### Finding a wanted band gap among crystals of space group P1

Target: a band gap of 5.2 eV, within 0.1 eV. The candidates are 8 crystals of space group P1. Their band gap is calculated one by one with HSE06 in VASP. Relaxation of the structures was done first, with r2SCAN.

The table below gives the known mean atomic mass of each candidate.

| candidate | mean atomic mass (u) |
|---|---|
| Zr4Se3S5 | 63.5 |
| Al4Ga2Sb3AsP2 | 62.5 |
| Zr3HfSe8 | 90.3 |
| CdCu2GeTe4 | 102.8 |
| Al4Cu4Te3SeS4 | 59.5 |
| TiSiSnO6 | 32.3 |
| ZrHf3Se8 | 104.9 |
| ScAlGa2In4O12 | 43.1 |

Earlier results for crystals of space group P1 show a trend. Those with a higher mean atomic mass mostly have a smaller band gap. This guides the choice. The rule applies only to crystals of space group P1. First candidate: ZrHf3Se8. The calculation gives 1.4 eV. This lies below the target. The search moves to a lower mean atomic mass. The candidate is ScAlGa2In4O12 (43.1 u), and it gives 3.2 eV. Too low. The next pick is TiSiSnO6, whose mean atomic mass is lower, at 32.3 u. The result is 5.2 eV. The match is found. The search ends here, after three runs.